Below, the biaxial strain in the (0001) plane is varied for BiSbTe3 (R3m) until its density lies within 0.008 g/cm³ of 7.440 g/cm³. The calculations were done in the unnamed code with PBE+D3(BJ). Results can be looked up for the settings -2.25, -1.5, -0.75 and 0 %, but not for any intermediate setting.

Starting at 0 %, we obtain 7.280 g/cm³. At this point the result is too low. It is known that stretching a crystal usually lowers its density. The search therefore continues with -1.5 %, and the value becomes 7.383 g/cm³. A straight line through the last two runs reaches the target at about -2.33 %. The nearest setting available is -2.25 %, which gives 7.437 g/cm³. With this result the target of 7.440 g/cm³ is met, and the search ends.